Screening crystals that contain niobium by formation energy

This search looked for a formation energy of −0.8494 eV/atom, within 0.0900 eV/atom, among 16 crystals that contain niobium. The formation energy was computed candidate by candidate with r2SCAN in the unnamed code. Values of mean nearest-neighbour distance for all candidates were available from earlier calculations and are tabulated below.

| candidate | structure | mean nearest-neighbour distance (Å) |
|---|---|---|
| RbKNb2O6 | R3m | 2.066 |
| NbCo6Mo | P-6m2 | 2.459 |
| Zr3NbN4 | P-6m2 | 2.253 |
| Ba2ScNbO6 | P4/mmm | 2.172 |
| TaNbN2 | Pmm2 | 2.217 |
| NbVBC | P3m1 | 1.973 |
| TaNb3Se8 | P2/m | 2.558 |
| TaNbGa2O8 | I-42d | 1.965 |
| TiNb2N3 | C2/m | 2.131 |
| Nb2CoSi2 | Immm | 2.403 |
| ZrNb2WN4 | P3m1 | 2.181 |
| Li2TaNbO6 | R3 | 1.924 |
| TaNb2P3 | Immm | 2.492 |
| Cs3NbO8 | I-42m | 1.902 |
| ZrNbSiN | R3m | 2.335 |
| LiTaNbAgO6 | R3 | 1.971 |

The search drew on earlier results for crystals that contain niobium, in which a larger mean nearest-neighbour distance mostly coincided with a higher formation energy.

The search began with ZrNb2WN4, which gave −1.1161 eV/atom. Since the value fell short of the target, TaNbN2 was chosen for its larger mean nearest-neighbour distance of 2.217 Å. Its result was −1.3382 eV/atom. With TaNbN2 the result moved away from the target, contrary to the rule of thumb. More than the mean nearest-neighbour distance was involved, so the search went on. Since the value fell short of the target, Zr3NbN4 was chosen for its larger mean nearest-neighbour distance of 2.253 Å. Its result was −1.7232 eV/atom. Against expectation, Zr3NbN4 moved the result away from the target, showing that the mean nearest-neighbour distance did not account for everything. The search continued. Since the value fell short of the target, NbCo6Mo was chosen for its larger mean nearest-neighbour distance of 2.459 Å. Its result was 0.0615 eV/atom. The last two results, joined by a straight line, pointed to a mean nearest-neighbour distance of about 2.354 Å. Among the remaining crystals, ZrNbSiN was closest at 2.335 Å, giving −0.8955 eV/atom. The search ended with ZrNbSiN, which gave −0.8955 eV/atom and met the target.